## Biaxial strain in the (0001) plane and the volume per atom of TiReSe2S2 (P-6m2)

This entry tracks a search over biaxial strain in the (0001) plane for TiReSe2S2 (P-6m2). The target is a volume per atom of 18.044 Å³ within 0.030 Å³, and each run uses PBE+D3(BJ) in VASP. Runs can be done at -2.25, -1.5, -0.75 and 0 % only.

First run at 0 %: 18.520 Å³.

Current result is too high, and stretching a crystal usually gives it more volume. That points to -1.5 %, which comes out at 18.052 Å³. Close enough to 18.044 Å³. Done after two runs.